For SiC (wurtzite), the biaxial strain in the (0001) plane is sought at which the maximum zone-centre phonon frequency without LO shift comes to 831 cm⁻¹, with a tolerance of 1 cm⁻¹. Each run is a PBE calculation in ABINIT 10.8.3. Calculations are available only at -0.75, 0, +0.75 and +1.5 %.

A first calculation at +0.75 % yields 816 cm⁻¹. The result lies below the target. To find out which way to move, a second run is made at 0 %, giving 824 cm⁻¹.

A linear estimate from the last two runs places the target near -0.66 %. The closest setting that can be used is -0.75 %, and it yields 831 cm⁻¹. With this result inside the tolerance, the search is complete.